For Ta2HgMo (Heusler), the pressure is varied until the density comes to 15.71 g/cm³, within 0.04 g/cm³. The calculations use PET-OMat-S in UPET. The available settings are 0, 4, 8 and 12 GPa, and runs at any other setting are not possible.

At 0 GPa, the result is 15.10 g/cm³. Because pressure raises the density, a value that is too low calls for a move toward 8 GPa. That run gives 15.70 g/cm³. This is within the tolerance, and the search ends after two runs.